### Screening crystals that contain indium by maximum zone-centre phonon frequency without LO shift

Our task is to find, among 8 crystals that contain indium, a crystal with a maximum zone-centre phonon frequency without LO shift of 581.2 cm⁻¹, within 20.0 cm⁻¹. Each candidate gets its own SevenNet-l3i5+D3(BJ) calculation in SevenNet.

The table below collects the volume per atom of each candidate, as earlier calculations give it.

```
candidate   structure  volume per atom (Å³)
GaInAs2         P-4m2                25.713
Ga3InSe4         P3m1                25.702
YGaIn4N6           P3                15.274
GaInTe2        P6_3mc                32.512
Be2InN2Cl       P-6m2                10.873
Zn2AlIn3O8       R-3m                12.190
GaInSeS         P-6m2                25.660
GaIn3Se4         P3m1                28.473
```

Among crystals that contain indium, a larger volume per atom mostly goes with a lower maximum zone-centre phonon frequency without LO shift, judging by earlier results. That guides our choice here. The first candidate is Ga3InSe4, which gives 279.3 cm⁻¹. That is too low, so we pick a crystal with a smaller volume per atom: YGaIn4N6, at 15.274 Å³, which gives 581.5 cm⁻¹. We hit the target with YGaIn4N6, at 581.5 cm⁻¹, after two runs.